I want the biaxial strain in the (100) plane that brings the Fermi velocity of Zr2TeN (Pmm2) to 3.05 ×10⁵ m/s, within 0.03 ×10⁵ m/s, and I find it through PBE calculations in SIESTA 5.4.2. The available settings are -3, -1.5, 0, +1.5 and +3 %. I cannot run the calculation at any other value.

The run at +1.5 % comes first and gives 2.65 ×10⁵ m/s. Too low so far. I need a second point to see the direction, and the run at +3 % gives 2.60 ×10⁵ m/s. The direction was wrong, so the next run is at −1.5 %, on the other side. It yields 3.03 ×10⁵ m/s. With that, the target is met and no further runs are needed.